I ask which of 9 crystals of space group P4/mmm that contain oxygen has a minimum direct gap of 1.607 eV, within 0.070 eV, and calculate the minimum direct gap one candidate at a time with AM05 in VASP 6.6.1. Before these calculations, I relaxed the crystal structures with a different method, PBE.

For guidance, the table below gives the known mean atomic mass of each candidate.

\begin{tabular}{lr}
\hline
candidate & mean atomic mass (u) \\
\hline
Ba2ZrPbO6 & 66.9 \\
Ba2HfPbO6 & 75.6 \\
Ba2ZrTiO6 & 51.0 \\
Ba3Ti2SnO9 & 51.4 \\
HfTi2Pb3O9 & 69.3 \\
ZrTi2Pb3O9 & 63.5 \\
Ti2SnPb3O9 & 65.3 \\
LuYSc2O6 & 45.0 \\
LuYAl2O6 & 41.4 \\
\hline
\end{tabular}

In earlier results for crystals of space group P4/mmm that contain oxygen, candidates with a higher mean atomic mass mostly showed a smaller minimum direct gap. I choose the next candidate accordingly. I begin with Ti2SnPb3O9 and find a minimum direct gap of 1.740 eV. With the result above the target, I move to HfTi2Pb3O9, whose mean atomic mass of 69.3 u is higher. The calculation gives 1.611 eV. This crystal matches the target of 1.607 eV within the tolerance, so it is the one I was looking for. The search took two runs.